## A screen of crystals that contain fluorine for a target minimum direct gap

The question is which of 11 crystals that contain fluorine has a minimum direct gap of 9.3 eV, within 0.2 eV. The minimum direct gap is calculated for one candidate at a time with G0W0@PBE in ABINIT 10.8.3. The crystal structures had been relaxed beforehand with PBEsol.

The following table lists each candidate with its mean atomic mass.

\begin{tabular}{lr}
\hline
candidate & mean atomic mass (u) \\
\hline
LaOF (half-Heusler) & 58 \\
CsCdF3 (cubic perovskite) & 60 \\
MgF2 (fluorite) & 21 \\
SrHF (half-Heusler) & 36 \\
AgSbF4 (Cmmm) & 51 \\
KCdF3 (cubic perovskite) & 42 \\
RbF (rock salt) & 52 \\
BaNaF3 (cubic perovskite) & 43 \\
CaClF (P4/nmm) & 32 \\
LaOF (P4/nmm) & 58 \\
CaHF (half-Heusler) & 20 \\
\hline
\end{tabular}

This search draws on earlier results for crystals that contain fluorine. In those, the minimum direct gap was mostly smaller when the mean atomic mass was higher. The next candidate is chosen accordingly. The search starts with LaOF (half-Heusler). The result is 7.3 eV. The target is higher. Hence BaNaF3 is tried, whose mean atomic mass is lower at 43 u. Its value is 9.4 eV. The crystal matches the target within the tolerance. No further candidates are needed.